The aim is to find, among 15 films with (100) faces, one whose net spin moment per atom is 0.88 μB to within 0.05 μB. Each candidate is calculated in turn with PBEsol, using GPAW 26.7.0.

Earlier calculations give the density of states near the Fermi level of each candidate, listed below.

```
candidate      crystal structure                     film  DOS within 0.2 eV of the Fermi level (states/eV per atom)
YMn2GeC(100)                Cmcm                    3.7 Å                                                       0.89
Mn2RuGe(100)                Ama2                    4.1 Å                                                       1.01
Co2Sb(100)                P4/nmm                    3.7 Å                                                       1.10
MgMnGe(100)               P4/nmm                    5.7 Å                                                       0.68
MnCoTeC(100)              Pmn2_1                    4.4 Å                                                       0.83
CrO2(100)               P4_2/mnm                    8.8 Å                                                       0.37
MnFeGe4(100)                I422                   11.7 Å                                                       0.66
FeCoNi(100)                 I4mm                    3.7 Å                                                       1.18
MnFeB2(100)               Pmn2_1                    7.4 Å                                                       0.49
MgCuO2(100)               Pmn2_1                    8.3 Å                                                       0.54
Ni3CuPd2(100)                  –  13 Å, Cu at the surface                                                       1.43
FeCoB2(100)               Pmn2_1                    7.5 Å                                                       0.60
CoRuSi2(100)                P2_1                   13.7 Å                                                       0.52
CoNi4(100)                  C2/m                    3.5 Å                                                       1.67
MnGaFeBi(100)             Pmn2_1                    6.2 Å                                                       0.72
```

Among films with (100) faces, a higher density of states near the Fermi level has mostly gone with a larger net spin moment per atom in earlier results. We use that to guide the choice. We start with MnFeGe4(100), which gives a net spin moment per atom of 0.48 μB. That is too low, so a crystal with a higher density of states near the Fermi level is next: YMn2GeC(100), whose density of states near the Fermi level is 0.89 states/eV per atom. It gives 0.69 μB. A straight line through the last two results puts the target at a density of states near the Fermi level of about 1.10 states/eV per atom. Of the candidates left, Co2Sb(100) comes nearest (1.10 states/eV per atom), and it gives 0.89 μB. That fits the target of 0.88 μB, so this crystal is the answer.